## Search among silicon-doped crystals for a target substitution energy

Which of 16 silicon-doped crystals has a substitution energy of 2.2 eV, within 0.1 eV? The substitution energy is calculated with MACE-MPA-0 in MACE 0.3.16, one candidate at a time.

Known change in volume per atom of the candidates, from earlier calculations:

<table>
<tr><th>candidate</th><th>crystal structure</th><th>defect</th><th>change in volume (%)</th></tr>
<tr><td>AlIn5Sb6</td><td>Cm</td><td>Si-doped, cell of 24 atoms</td><td>-1.6</td></tr>
<tr><td>AlGa5P3N3</td><td>P3m1</td><td>Si-doped, cell of 36 atoms</td><td>5.3</td></tr>
<tr><td>Ga6SbAs3PN</td><td>Cm</td><td>Si-doped, cell of 48 atoms</td><td>-0.3</td></tr>
<tr><td>Sc3InN4</td><td>P4/mmm</td><td>Si-doped, cell of 32 atoms</td><td>-2.5</td></tr>
<tr><td>Al3GaAs2P2</td><td>Pm</td><td>Si-doped, cell of 32 atoms</td><td>-1.1</td></tr>
<tr><td>Al2Cu</td><td>CdI2 type</td><td>Si-doped, cell of 27 atoms</td><td>-0.7</td></tr>
<tr><td>Ag3SbS3</td><td>R3c</td><td>Si-doped, cell of 28 atoms</td><td>-1.1</td></tr>
<tr><td>ZnGa2Te4</td><td>I-4</td><td>Si-doped, cell of 35 atoms</td><td>-0.8</td></tr>
<tr><td>MgAlInO4</td><td>R3m</td><td>Si-doped, cell of 28 atoms</td><td>0.7</td></tr>
<tr><td>AlAg6Bi</td><td>Pmm2</td><td>Si-doped, cell of 32 atoms</td><td>0.0</td></tr>
<tr><td>Ga2InSbAs2</td><td>Imm2</td><td>Si-doped, −1% biaxial strain in the (001) plane, cell of 30 atoms</td><td>-0.4</td></tr>
<tr><td>Li3P</td><td>P6_3/mmc</td><td>Si-doped, cell of 24 atoms</td><td>2.6</td></tr>
<tr><td>Al2In4Sb3As3</td><td>P3m1</td><td>Si-doped, cell of 36 atoms</td><td>-1.5</td></tr>
<tr><td>Ga5BAs6</td><td>Pmm2</td><td>Si-doped, cell of 24 atoms</td><td>-0.4</td></tr>
<tr><td>Ga5SbAs4</td><td>Cm</td><td>Si-doped, cell of 30 atoms</td><td>-0.3</td></tr>
<tr><td>Ga2PN</td><td>P3m1</td><td>Si-doped, cell of 32 atoms</td><td>5.0</td></tr>
</table>

Earlier results for silicon-doped crystals show that those with a larger change in volume per atom mostly have a higher substitution energy. This trend guides the choice of candidates, and it applies only to silicon-doped crystals. First candidate: Si-doped Al2In4Sb3As3, giving 0.9 eV. Too low: the search moves to a larger change in volume per atom, choosing Si-doped Li3P (2.6 %). The result is 2.4 eV. Above target, so a smaller change in volume per atom is needed. Si-doped MgAlInO4, at 0.7 %, gives 2.2 eV. This crystal is the one sought, and the search ends after three runs.